**Target density for SrY2TiO6 (R32): search over pressure**

The question for SrY2TiO6 (R32) is which pressure gives a density of 5.02 g/cm³ within 0.02 g/cm³. Runs with PBEsol in Quantum ESPRESSO 7.5 settle it. Calculations can be done at 0, 2, 4 and 8 GPa only, which sets the resolution of the answer.

We start at 0 GPa and obtain 4.67 g/cm³.

So far the result is too low. It is known that pressure raises the density. This points to 4 GPa as the next setting, which yields 4.86 g/cm³.

From the last two runs, a linear estimate gives 7.4 GPa. At 8 GPa, the closest available setting, the result is 5.02 g/cm³.

This is within the tolerance, so the search stops here.